The aim is to find the biaxial strain in the (110) plane at which GaN (zinc blende) has a minimum direct gap of 1.53 eV to within 0.02 eV, using PBEsol in VASP. Only -1.2, 0, +1.2 and +2.4 % can be used as settings for the runs.

Starting at 0 %, we obtain 1.73 eV. Too high, but a single run gives no direction, so we added a run at -1.2 %. It gives 1.78 eV. The result moved away from the target, so the next run is at +2.4 %, in the opposite direction, giving 1.33 eV. A straight line through the last two runs reaches the target at about +0.8 %. The nearest available setting is +1.2 %, which gives 1.53 eV. That meets the tolerance, and the search finishes after four runs.

The table below summarises each run in turn, in the order carried out.

```
strain (%)  minimum direct gap (eV)
0                              1.73
-1.2                           1.78
2.4                            1.33
1.2                            1.53
```